Target for VTe2 (CdI2 type): a volume per atom of 23.64 Å³, within 0.03 Å³. I vary the strain along [0001] under uniaxial stress and calculate each setting with PBE+D3(BJ) in GPAW. My calculations are restricted to 0, +1, +2 and +3 %, so the answer has to come from those runs.

I start at 0 %, which gives 23.30 Å³. The last result is too low, and stretching a crystal usually gives it more volume. I therefore chose +2 % as the next setting. Result: 23.56 Å³.

The linear estimate from the last two runs is about +2.6 %. Nearest setting available: +3 %. Result: 23.69 Å³. Search finished with no setting inside the tolerance. +2 % and +3 % sit next to each other and their results enclose 23.64 Å³. The better of the two is +3 %, giving 23.69 Å³. A straight line through both results crosses 23.64 Å³ at about +2.6 %.